This memo tracks a search: for CsRbBrCl (P4mm), what share of Br replaced by I brings the band gap to 4.1 eV within 0.1 eV? Each run uses PBEsol in ABINIT. The settings available for runs are 0, 33.3, 66.7 and 100 %, and only those.

At 0 %, the first result is 4.4 eV. Run one was already at the end of the range, and the value was too high. That leaves one direction to go, so the next run used 33.3 %. Result: 4.1 eV. That result is within the tolerance, which wraps up the search after two runs.